**Target transverse strain for GaN (wurtzite): search over the strain along [1-100] under uniaxial stress**

For GaN (wurtzite), the strain along [1-100] under uniaxial stress is to be found at which the transverse strain comes to -0.3 %, with a tolerance of 0.1 %. The runs are done with PBEsol+D3 in SIESTA. Only the settings -2.4, -1.2, +1.2 and +2.4 % can be used for the runs.

A first run at +2.4 % gives -0.6 %.

It is known that a crystal that is stretched in one direction usually shrinks across it. With the current value too low, the search was therefore moved to +1.2 %, which gave -0.3 %. The result lies close enough to the target, and no further runs are needed. In total, two runs were made.